A search over the pressure for a given mean nearest-neighbour distance of RuSi (P2_13)

For RuSi (P2_13), the question was which pressure would bring the mean nearest-neighbour distance to 2.3815 Å, within 0.0005 Å. Runs with PBE in the unnamed code were made to settle it. Calculations were limited to the settings 0, 1.5, 3, 4.5 and 6 GPa.

Starting at 0 GPa, we found 2.3919 Å. Given a value that was too high, and given that pressure usually brings the atoms closer together, the search moved to 1.5 GPa. The calculation returned 2.3909 Å. Moving the right way but not far enough, we took a further step to 3 GPa. It gave 2.3869 Å.

A straight line through the last two runs reached the target at about 5.0 GPa. The nearest available setting was 4.5 GPa, which gave 2.3843 Å. Treating the last two results as lying on a straight line gave an estimate of about 6.1 GPa, so the next run was made at 6 GPa, yielding 2.3817 Å. The result was close enough to 2.3815 Å, within the tolerance, and the search stopped here.